The question is this. At which biaxial strain in the (001) plane does the band gap of Al2SnO5 (P-1) reach 2.14 eV, within 0.01 eV? We answer it with calculations using PBE in VASP. The choice is restricted. Runs are possible at -1.6, -0.8, 0, +0.8 and +1.6 %, and not at values in between.

The search begins at 0 %, and this run gives 2.24 eV. We are above the target so far. To learn which way to go, we calculate at +0.8 % as well, which gives 2.19 eV. A linear estimate from the last two runs puts the target at about +1.60 %. The closest setting we can use is +1.6 %, and it gives 2.14 eV. This meets the target of 2.14 eV within the tolerance. The search took three runs.